### Setting the transverse strain of Co2Ir (CdI2 type) through the choice of strain along [0001] under uniaxial stress

The task is to find the strain along [0001] under uniaxial stress that puts the transverse strain of Co2Ir (CdI2 type) at 0.54 %, with a tolerance of 0.05 %. We calculate with MACE-MPA-0, using MACE. The available settings are -2.4, -1.2, +1.2 and +2.4 %. There are no runs at any other setting.

First run, at -1.2 %: 0.26 %. Current value: too low. The physics says that a crystal that is stretched in one direction usually shrinks across it, so the next setting is -2.4 %, and it yields 0.55 %.

Inside the tolerance. The search finishes after two runs. Between the runs, interpolation puts exactly 0.54 % at roughly -2.36 %.